Target: a formation energy of -0.408 eV/atom (tolerance 0.100 eV/atom) among 9 crystals of four elements. I run WC in SIESTA 5.4.2 on one candidate after another.

I collect the mean nearest-neighbour distance of each candidate from earlier calculations in the table below.

| candidate | mean nearest-neighbour distance (Å) |
|---|---|
| Mg2Zn3Se2S3 (R3m) | 2.4000 |
| ScInCu2O4 (P-3m1) | 1.9100 |
| TiNbW2C4 (Pmm2) | 2.1841 |
| Al2Ga3InAs6 (Cm) | 2.4764 |
| Sr2ZrTiO6 (I4/m) | 2.1016 |
| SrCaPt3O8 (R3m) | 2.0780 |
| Zr2HfTiS8 (P-42m) | 2.4406 |
| Ca2ZrSnO6 (P4/mmm) | 2.1930 |
| Al5Sb2As2P (Cm) | 2.4813 |

I go by a trend from earlier results for crystals of four elements: the ones with a larger mean nearest-neighbour distance mostly also have a higher formation energy. Run 1 is Sr2ZrTiO6, giving -3.463 eV/atom. The result is too low. Next is Al5Sb2As2P, with a mean nearest-neighbour distance of 2.4813 Å, which is larger. It gives -0.343 eV/atom. This crystal meets the target of -0.408 eV/atom, and the search is over.